This search looks for the isotropic strain that brings the volume per atom of WSe2 (2H-MoS2 type) to 20.53 Å³ within 0.10 Å³. All runs use PBE+D3(BJ) in the unnamed plane-wave code. The available settings were limited to 0, +1.22, +1.9 and +3.31 %.

The search begins at 0 %, with a result of 19.84 Å³.

So far the result is too low, and because a stretched lattice has more volume per atom, the search moves to +1.22 %. There the calculation gives 20.58 Å³.

This is within the tolerance, and the search ends after two runs.

Interpolation between the runs puts the setting for exactly 20.53 Å³ at about +1.138 %.